Which of 14 crystals that contain oxygen has a density of 8.478 g/cm³ within 0.200 g/cm³? Candidates are calculated one at a time with PET-OMAD-S in UPET.

Each candidate's mean atomic mass is available in advance, as listed:

| candidate | structure | mean atomic mass (u) |
|---|---|---|
| NaNb4O5F | P4/mmm | 44.87 |
| CdPbS2O6 | Pm | 47.97 |
| GeO2 | C2 | 34.88 |
| SiO2 | P2_1/c | 20.03 |
| BaTaO3 | cubic perovskite | 73.26 |
| LiVO2 | R-3m | 22.47 |
| Hf3SnO8 | Immm | 65.18 |
| K7NaO4 | P-43m | 30.06 |
| K2TaNbO6 | Imm2 | 44.80 |
| Na2ZrMoO6 | R3 | 32.91 |
| ZrNbPb2O6 | P4/mmm | 69.45 |
| NaTaO3 | cubic perovskite | 50.39 |
| VIrO4 | Cmmm | 51.19 |
| MgGeO2 | R-3m | 32.23 |

Earlier results for crystals that contain oxygen show that a higher mean atomic mass mostly goes with a higher density. This guides the choice among crystals that contain oxygen.

The first candidate is NaTaO3, with a density of 6.806 g/cm³. Since the value falls short of the target, Hf3SnO8 is chosen next for its higher mean atomic mass of 65.18 u. Result: 8.768 g/cm³. The result is above the target, so the next candidate has a lower mean atomic mass: VIrO4, at 51.19 u. It gives 8.424 g/cm³. This is the crystal sought, and the search ends.